Task: find which of 9 crystals that contain samarium has a density of states near the Fermi level of 5.14 states/eV per atom, within 0.20 states/eV per atom. The density of states near the Fermi level is calculated for one candidate at a time, with PBEsol in FLEUR. All geometries come from a prior relaxation with PBE.

For every candidate, the mean atomic mass is known in advance. It is given below.

<table>
<tr><th>candidate</th><th>structure</th><th>mean atomic mass (u)</th></tr>
<tr><td>SmCuBiO4</td><td>I4mm</td><td>70</td></tr>
<tr><td>SmY2ClO4</td><td>P4/mmm</td><td>53</td></tr>
<tr><td>CaSm</td><td>R-3m</td><td>95</td></tr>
<tr><td>SmO</td><td>rock salt</td><td>83</td></tr>
<tr><td>SmAl2Pd2</td><td>I4/mmm</td><td>83</td></tr>
<tr><td>SmZn2Pd2</td><td>I4/mmm</td><td>99</td></tr>
<tr><td>LiSmHg2</td><td>Heusler</td><td>140</td></tr>
<tr><td>SmGa2Pd2</td><td>I4/mmm</td><td>101</td></tr>
<tr><td>LaSm</td><td>R-3m</td><td>145</td></tr>
</table>

Guide for the choice: among crystals that contain samarium, a higher mean atomic mass has mostly come with a higher density of states near the Fermi level in earlier results.

SmO is calculated first and gives 3.68 states/eV per atom. Below target. Next candidate: SmGa2Pd2, whose mean atomic mass is higher at 101 u. Result: 2.34 states/eV per atom. For SmGa2Pd2 the result moved away from the target. The mean atomic mass is a rough guide only. We continue. To raise the result, the search moves to a higher mean atomic mass, choosing LaSm (145 u). Its result is 5.02 states/eV per atom. The target was 5.14 states/eV per atom. This crystal meets it, so the search stops.